This search covers 11 crystals that contain titanium. The goal is a maximum zone-centre phonon frequency without LO shift of 817.3 cm⁻¹, within 20.0 cm⁻¹. Each candidate is calculated in turn with PET-OMAD-S+D3(BJ) in UPET.

Each candidate has a known mean nearest-neighbour distance from previous calculations. The table shows these values.

```
candidate         structure  mean nearest-neighbour distance (Å)
TiO2                 P3_221                               1.7999
TiSiC2               P6_3mc                               1.9078
TiSiC2                 P3m1                               1.9163
TiSiGeN4                 Pm                               1.7881
CaTiO3     cubic perovskite                               2.0655
PbTiO3     cubic perovskite                               2.1081
SrTiO3     cubic perovskite                               2.0916
Ti3Si3N8                P-6                               1.7803
BaTiO3     cubic perovskite                               2.1369
TiO2               P4_2/mnm                               1.9352
TiWO5                  I4mm                               1.8438
```

Earlier results for crystals that contain titanium show a trend. Those with a larger mean nearest-neighbour distance mostly have a lower maximum zone-centre phonon frequency without LO shift. This trend guides the choice of candidates.

1. The first crystal tried is TiSiC2 (P3m1), with a maximum zone-centre phonon frequency without LO shift of 839.3 cm⁻¹.
2. The value exceeds the target. The search moves to a larger mean nearest-neighbour distance. TiO2 (P4_2/mnm) has 1.9352 Å and gives 799.3 cm⁻¹.

This matches the target of 817.3 cm⁻¹ within the tolerance. The search ends with this crystal.